# Finding the strain along [001] under uniaxial stress that gives PbO2 (Pa-3) a chosen mean nearest-neighbour distance

What strain along [001] under uniaxial stress brings the mean nearest-neighbour distance of PbO2 (Pa-3) to 2.1932 Å? We accept anything within 0.0008 Å and find it with TM calculations in VASP. The settings we can run are 0, +1.5, +3 and +4.5 %, and those are the only ones available to us.

At +4.5 %, our first calculation comes out at 2.1882 Å. Starting at the edge of the available settings gave a value below what we want. Nothing lies past that edge, so the search can only continue inward, with +1.5 %. That run gives 2.1989 Å. From the last two runs, a linear estimate says about +3.1 %. We go to +3 %, as close as we can get, and the result is 2.1933 Å. That falls within the tolerance, so we are done.